The aim is to find the biaxial strain in the (010) plane at which the volume per atom of Ge2SiN4 (Cc) reaches 10.36 Å³, within 0.03 Å³. This is determined by calculations with PBEsol in GPAW. Calculations are available only at -4.5, -3, -1.5 and 0 %.

The search was started at 0 %, where a value of 10.84 Å³ was obtained.
As the result is too high and stretching a crystal usually gives it more volume, the search was moved accordingly. With -3 %, 10.38 Å³ was obtained.
With this result inside the tolerance, the search was concluded after two runs.